This search looks through 12 crystals of space group I-4 for a shear modulus of 31.75 GPa, within 0.70 GPa. I ran PET-OMAD-S calculations in UPET for one candidate after another.

The table below gives the volume per atom of each candidate, taken from earlier calculations.

```
candidate  volume per atom (Å³)
Al2CdS4                  22.092
SrCaW2O8                 13.615
Al2HgTe4                 31.597
ZnAlInSe4                24.839
ZnAl2Te4                 29.843
Cd2SiGeP4                21.513
In2CdSe4                 28.211
Ge5SnPb4                 31.042
In2CdS4                  25.290
GeSnSe4                  28.087
Ga2HgS4                  22.235
Ga2CdS4                  22.199
```

Among crystals of space group I-4, earlier results indicate that a larger volume per atom usually comes with a lower shear modulus. This tells me which candidate to try.

I began with In2CdS4, whose shear modulus I calculated as 16.71 GPa.

Since the value falls short of the target, I took SrCaW2O8, whose volume per atom is smaller at 13.615 Å³. The result was 31.46 GPa.

This is the crystal the search was meant to find, and no further candidates need checking.